The question is which of 11 crystals that contain antimony reaches a minimum direct gap of 0.78 eV, within 0.05 eV. Candidates are calculated one after another using PBEsol in VASP. From earlier calculations, formation energy for each candidate is as follows.

```json
[
  {"candidate": "B4Sb3As", "structure": "I-42m", "formation energy (eV/atom)": 0.297},
  {"candidate": "TaNb2SbO10", "structure": "P4mm", "formation energy (eV/atom)": -2.284},
  {"candidate": "RbSn2Sb3O12", "structure": "R-3", "formation energy (eV/atom)": -1.421},
  {"candidate": "Al3Ga2Sb4As", "structure": "Imm2", "formation energy (eV/atom)": -0.158},
  {"candidate": "AgSbF4", "structure": "Cmmm", "formation energy (eV/atom)": -1.753},
  {"candidate": "Ba2SbPO6", "structure": "Fm-3m", "formation energy (eV/atom)": -2.232},
  {"candidate": "Al6GaSbAs6", "structure": "Cm", "formation energy (eV/atom)": -0.358},
  {"candidate": "Al7Sb2As4P", "structure": "R3m", "formation energy (eV/atom)": -0.320},
  {"candidate": "B3SbP2", "structure": "Cmc2_1", "formation energy (eV/atom)": -0.065},
  {"candidate": "Al3InSbAs3", "structure": "Cm", "formation energy (eV/atom)": -0.273},
  {"candidate": "Ca2ScSbO6", "structure": "P4/mmm", "formation energy (eV/atom)": -2.627}
]
```

Earlier results for crystals that contain antimony show that those with a higher formation energy mostly have a smaller minimum direct gap. This guides the choice. The first candidate is Ca2ScSbO6. Its minimum direct gap comes out as 1.57 eV. That is too high, so the next candidate should have a higher formation energy: AgSbF4, with −1.753 eV/atom, which gives 1.60 eV. AgSbF4 breaks the rule of thumb: its result lies further from the target. The formation energy does not settle everything, and the search continues. Since the value is too high, Al6GaSbAs6 is tried next for its higher formation energy of −0.358 eV/atom. It gives 1.02 eV. The last two results give a linear estimate of about 0.219 eV/atom for the formation energy. Among the remaining crystals B4Sb3As is closest, at 0.297 eV/atom. It gives 0.75 eV. The search ends here, with this crystal as the answer.